## Finding the strain along [1-100] under uniaxial stress at which WMoSe2S2 (P-3m1) reaches a target minimum direct gap

At which strain along [1-100] under uniaxial stress does the minimum direct gap of WMoSe2S2 (P-3m1) come to 1.372 eV, within 0.005 eV? This is determined with r2SCAN+D3(BJ) in GPAW. The accessible settings are limited to -1, -0.5, 0, +0.5 and +1 %.

We start at -1 %, which gives 1.422 eV.

The first run, at the limit of the available settings, gave too high a value. Only the settings on one side are left, and 0 % is tried next: 1.372 eV. The target of 1.372 eV is thus met within tolerance, after two runs.